At which thickness of a film with (10-10) faces does the density of states near the Fermi level of Hf (hcp) come to 1.465 states/eV per atom, within a tolerance of 0.010 states/eV per atom? Calculations with revPBE, carried out in ABINIT, are used to answer this. The crystal structures used in these calculations had previously been relaxed with PBEsol. Runs were possible at 5.5, 8.2, 10.9 and 13.7 Å only, and the discussion below is confined to these settings.

The first calculation, at 13.7 Å, gives 1.163 states/eV per atom. An extreme setting was chosen for the first run, and the result falls short of the target. Consequently the search is confined to one side of the range. The next run, at 10.9 Å, returns 1.262 states/eV per atom. Proceeding in the same direction, as the last step was insufficient, the next run at 5.5 Å yields 1.461 states/eV per atom. As this value is within the tolerance of the target, the search is concluded, having required three runs in total.